**Al4C3 (R-3m): setting the Debye temperature by biaxial strain in the (0001) plane**

At which biaxial strain in the (0001) plane does the Debye temperature of Al4C3 (R-3m) reach 899.6 K, within 0.8 K? We answer this with PBEsol calculations in Quantum ESPRESSO. Settings available for runs: -0.5, 0, +0.5 and +1 %. Intermediate values are not covered.

We start at 0 % and obtain 904.6 K. The result lies above the target. To find the direction, a second run at +1 % follows, giving 893.6 K. A linear estimate from the last two points puts the target near +0.45 %. We run at +0.5 %, the closest setting, and get 899.4 K. The result lies within the tolerance, and the search ends after three runs.